We screen 13 crystals that contain molybdenum for a density of 8.216 g/cm³, allowing 0.200 g/cm³, with sequential r2SCAN calculations in VASP 6.6.1. The candidates and their known mean atomic mass are as follows.

```
candidate   structure  mean atomic mass (u)
TiMo             Pmm2                 71.91
Ba2TiMoO6       Fm-3m                 51.45
WMoN2              Cc                 76.95
TiMoC             R3m                 51.94
Hf2MoSi6       I4/mmm                 69.05
NbMo2N3         P-6m2                 54.47
Nb2Cr3Mo         R-3m                 72.96
W3MoSi7Ge          Cm                 76.39
Mo3PC2            R32                 57.14
TiNb3Mo2C3       P3m1                 61.61
NbPt2Mo          Pmm2                144.75
Ba2CoMoO6       Fm-3m                 52.55
SrMoO3         I4/mcm                 46.31
```

In earlier results for crystals that contain molybdenum, crystals with a higher mean atomic mass mostly show a higher density. The search relies on this trend.

Our first calculation, for SrMoO3, gives 6.113 g/cm³. This is too low, so we turn to a crystal with a higher mean atomic mass: TiNb3Mo2C3, with a mean atomic mass of 61.61 u, gives 7.669 g/cm³. A linear estimate from the last two results places the target near a mean atomic mass of 66.99 u. The nearest remaining candidate, Hf2MoSi6 with 69.05 u, yields 7.642 g/cm³. The rule of thumb fails for Hf2MoSi6, whose result lies further from the target. The mean atomic mass alone thus does not determine the result, and we continue. A higher mean atomic mass should raise the result, so we calculate Nb2Cr3Mo, with 72.96 u, and find 8.315 g/cm³. This crystal is therefore the one we look for, and the search ends.